**Maximum gap near the Fermi level across a set of point defects in crystals that contain germanium**

The aim is to find, among 13 point defects in crystals that contain germanium, one with a maximum gap near the Fermi level of 0.80 eV within 0.10 eV. Candidates are calculated one after the other with PBEsol in Quantum ESPRESSO.

The distance to the site's neighbours of each candidate, known from earlier calculations, is listed below.

| candidate | crystal structure | defect | mean distance to neighbours (Å) |
|---|---|---|---|
| K2Hg3Ge2S8 | C2 | 12.5% Cl | 2.278 |
| TlAgGeF6 | F-43m | V-doped, cell of 36 atoms | 1.852 |
| HfGeO4 | Cmmm | Sb-doped, −0.8% biaxial strain in the (010) plane, cell of 24 atoms | 2.042 |
| BaGeP2O8 | C2/m | F-doped, cell of 36 atoms | 1.629 |
| SiGe5N8 | Pm | 10% Al | 1.857 |
| In2Ge2O7 | C2/m | N-doped, cell of 33 atoms | 1.823 |
| Si3GeO8 | C2 | Ga-doped, cell of 24 atoms | 1.825 |
| SiGeO4 | Pmmm | Ga-doped, cell of 36 atoms | 1.917 |
| Si3Ge5Sn2 | C2 | 20% C | 2.073 |
| Hf3Ge3N8 | R3 | O-doped, cell of 28 atoms | 2.046 |
| GeO2 | P4_2/mnm | P-doped, −2% biaxial strain in the (001) plane, cell of 24 atoms | 2.190 |
| Si3Ge3N8 | P-6 | 4.17% O | 1.918 |
| TiSi2GeO8 | Immm | F-doped, cell of 36 atoms | 2.031 |

Since earlier results for point defects in crystals that contain germanium mostly pair a larger distance to the site's neighbours with a smaller maximum gap near the Fermi level, the candidates are chosen accordingly.

We start with Ga-doped SiGeO4, which gives 3.14 eV.

The result exceeds the target. The next candidate therefore has a larger distance to the site's neighbours: P-doped GeO2 (2.190 Å), which gives 0.31 eV.

Joining the last two results by a straight line gives about 2.143 Å as the distance to the site's neighbours for the target. Si3Ge5Sn2 with 20% C, with 2.073 Å, is nearest among those left and gives 0.20 eV.

The result for Si3Ge5Sn2 with 20% C moved away from the target, against the rule of thumb, so the distance to the site's neighbours is not all that counts. The search continues. Being below the target, this calls for a smaller distance to the site's neighbours. F-doped TiSi2GeO8, at 2.031 Å, gives 1.76 eV.

A straight line through the last two results puts the target at a distance to the site's neighbours of about 2.057 Å. Of the remaining candidates, O-doped Hf3Ge3N8 comes nearest (2.046 Å) and gives 0.74 eV.

This crystal satisfies the tolerance and is the one looked for, and the search concludes after five runs.